Biaxial strain in the (001) plane as a means of fixing the volume per atom of NiCu2SnS4 (I-4)

For NiCu2SnS4 (I-4), the biaxial strain in the (001) plane is sought that gives a volume per atom of 19.36 Å³, with a tolerance of 0.01 Å³. All runs use SevenNet-l3i5 in SevenNet 0.13.0. The available settings are limited to -2.25, -1.5, -0.75 and 0 %, and each run uses one of these.

At −2.25 % the first result is 19.20 Å³. The current result is too low. It is known that stretching a crystal usually gives it more volume, so the search moves to −1.5 %, where the value is 19.28 Å³.

Drawing a straight line through the two latest results puts the target near −0.75 %, so the next run is at −0.75 %. It gives 19.36 Å³. That lies within the tolerance, and no further runs are needed.